Our target is a longitudinal speed of sound of 4.353 km/s, within 0.100 km/s, among 8 crystals that contain iron. The longitudinal speed of sound is calculated one crystal at a time with SevenNet-0 in SevenNet 0.13.0. The table lists the mean nearest-neighbour distance of each candidate, as known from earlier calculations.

| candidate | structure | mean nearest-neighbour distance (Å) |
|---|---|---|
| FeSnBi2O6 | R3 | 2.14 |
| ScFeO3 | R3c | 2.00 |
| Fe2CoNi2Pt3 | Pmm2 | 2.55 |
| FeCo3Ni3 | R3m | 2.45 |
| Fe3Co4Pd4Pt | Pmm2 | 2.61 |
| CaZnFe4O8 | R3m | 2.01 |
| Fe2CoPd | P-6m2 | 2.59 |
| Cd2Fe6CN | P4/mmm | 2.09 |

Earlier results for crystals that contain iron show that those with a larger mean nearest-neighbour distance mostly have a lower longitudinal speed of sound. We use this to guide the choice.

Starting with ScFeO3, we get 7.650 km/s.

That is too high, so next we take a crystal with a larger mean nearest-neighbour distance: Fe3Co4Pd4Pt, whose mean nearest-neighbour distance is 2.61 Å. It gives 4.351 km/s.

That is within the tolerance, so the search is over.